What pressure gives HfTiPb2O6 (P4/mmm) the wanted density

I want the pressure at which HfTiPb2O6 (P4/mmm) has a density of 9.951 g/cm³, to within 0.050 g/cm³. The runs are MACE-MPA-0 calculations in MACE. The settings available to me are 0, 5, 10, 15 and 20 GPa, and no others.

I start at 0 GPa, which gives 9.052 g/cm³. The value so far is too low. Since pressure raises the density, I moved to 5 GPa, which gives 9.306 g/cm³. From a straight line through the last two runs the target should lie at about 17.7 GPa. At 20 GPa, the closest I can use, I get 9.965 g/cm³. That is within the tolerance, so I stop here after three runs.